For Sr2HfTiO6 (Pmm2), what biaxial strain in the (010) plane gives a minimum direct gap of 2.857 eV within 0.030 eV? Calculations with r2SCAN, done in VASP, will tell us. The available settings are -1.5, 0, +1.5 and +3 %. Any answer therefore has to be one of these values.

We begin at 0 % and obtain 3.085 eV.

We are above the target. To learn which way to go, we need a second run, and at -1.5 % it gives 2.844 eV.

That is close enough to the target of 2.857 eV, and no further runs were needed. In total the search took two runs.